To identify which of 13 films that contain gallium has an ionisation energy of 5.206 eV within 0.040 eV, we compute the ionisation energy of individual candidates sequentially with PBE in VASP. The mean nearest-neighbour distance of each candidate, known from earlier calculations, is listed below.

| candidate | crystal structure | film | mean nearest-neighbour distance (Å) |
|---|---|---|---|
| Al3Ga2As5(100) | I-4m2 | 6.1 Å | 2.471 |
| Ga4InP5(100) | Imm2 | 5.9 Å | 2.382 |
| GaIn2Sb3(100) | I-4m2 | 6.9 Å | 2.790 |
| Ga5Sb4As(100) | I-4m2 | 6.5 Å | 2.629 |
| AlGa2InAs4(11-20) | R3m | 10.3 Å | 2.496 |
| Al5GaSb6(010) | Cm | 13.2 Å | 2.686 |
| Al2Ga3As3P2(100) | Imm2 | 4.0 Å | 2.353 |
| AlGa4Sb5(100) | Imm2 | 8.8 Å | 2.680 |
| Al2GaIn2P5(010) | Cm | 8.0 Å | 2.396 |
| Ga2InSb2P(11-20) | P3m1 | 6.5 Å | 2.567 |
| Ga2In3AsP4(11-20) | R3m | 8.2 Å | 2.457 |
| GaP(110) | zinc blende | 7.8 Å | 2.357 |
| AlGa2Sb3(11-20) | P3m1 | 6.6 Å | 2.688 |

As earlier results for films that contain gallium show, candidates whose mean nearest-neighbour distance is larger usually have an ionisation energy that is lower. The search is steered by this trend.

1. The search starts with GaP(110), which gives 5.378 eV.
2. The result being too high, the search proceeds to Ga2In3AsP4(11-20), whose mean nearest-neighbour distance of 2.457 Å is larger. It returns 5.194 eV.

Accordingly, this is the crystal in question, and the search ends here.